**The volume per atom as a criterion for choosing among crystals of two elements**

Which of 10 crystals of two elements has a volume per atom of 17.12 Å³, within 0.60 Å³? The volume per atom is calculated for one candidate at a time with optB88-vdW in CP2K. The following table gives the known mean atomic mass of each candidate.

```
candidate    structure  mean atomic mass (u)
SnC        zinc blende                 65.36
MgRh         CsCl type                 63.61
Ga2O3              R3m                 37.49
CsI3              Pnma                128.40
VC           rock salt                 31.48
Ta2O5             Cmmm                 63.13
TaW3              Ama2                183.12
Zr5Se4            I4/m                 85.78
GaTe         rock salt                 98.66
NbS          NiAs type                 62.48
```

Among crystals of two elements, a higher mean atomic mass has mostly gone with a larger volume per atom in earlier results. The search uses this to choose among the candidates.

1. The first candidate is Ga2O3. Its volume per atom comes out as 10.70 Å³.
2. This is too low, so a crystal with a higher mean atomic mass comes next. It is MgRh, with a mean atomic mass of 63.61 u, and it gives 15.32 Å³.
3. By a linear estimate from the last two results, the target corresponds to a mean atomic mass near 73.79 u. The closest remaining candidate is SnC (65.36 u), which yields 16.81 Å³.

The result falls within the tolerance around the target. This crystal is therefore the one looked for, found after three runs.